The aim is to find the strain along [0001] under uniaxial stress at which the band gap of NaSnN (P6_3mc) reaches 1.828 eV, within 0.008 eV. Calculations with HSE06@PBE in GPAW 26.7.0 answer this. Each crystal structure had first been relaxed using PBEsol. Only the settings -3, -2, -1 and 0 % are accessible in the calculations.

The initial setting is 0 %. It gives 1.714 eV.

The first run was made at an extreme setting. Its result was too low. This left only the settings on one side as candidates. The next choice was -2 %, which gave 1.805 eV.

The result moved toward the target without reaching it. A run further along, at -3 %, gives 1.845 eV.

The settings -3 % and -2 % are adjacent in the available range. The target, 1.828 eV, falls between their results. Neither result is within the tolerance, so no setting meets the target. The nearest result comes from -3 % and is 1.845 eV. Linear interpolation between the two places the target at about -2.6 %.